### Tuning the lattice parameter a of CdCuAg (Imma) by share of Cd replaced by Zn

For CdCuAg (Imma), the share of Cd replaced by Zn is sought that gives a lattice parameter a of 4.998 Å to within 0.009 Å. Each setting is evaluated with PBEsol in VASP. Runs can be carried out at 0, 25, 50, 75 and 100 %, and at no other settings.

At 25 %, the initial calculation yields 4.947 Å. This is below the target, and a single run does not show in which direction to move, so a second run is made at 75 %. It gives 4.852 Å. The last step went the wrong way, so the next run is made on the other side, at 0 %. The result is 4.996 Å. Since the target of 4.998 Å is met within the tolerance, the search stops here.